The search covers 11 crystals of the CdI2 type and seeks a volume per atom of 13.57 Å³, within 0.30 Å³. The volume per atom of each candidate is calculated separately with LDA in VASP 6.6.1. Each candidate's mean atomic mass is known in advance and appears in the following table.

```
candidate  mean atomic mass (u)
GeCl2                     47.84
GeF2                      36.88
PtS2                      86.40
NiTe2                    104.63
PtTe2                    150.09
TiS2                      37.33
TaSe2                    112.96
PbI2                     153.67
MoS2                      53.36
PdTe2                    120.54
NbTe2                    116.04
```

The choice of candidates is guided by earlier results for crystals of the CdI2 type, in which a higher mean atomic mass mostly coincides with a larger volume per atom.

Starting with NbTe2, the volume per atom is found to be 24.79 Å³. To bring the value down, the next candidate is GeCl2, with a lower mean atomic mass of 47.84 u. Its result is 23.60 Å³. The result lies above the target. The search therefore moves to GeF2, whose mean atomic mass is lower at 36.88 u, and obtains 13.46 Å³. With this result the search for a crystal matching 13.57 Å³ is complete.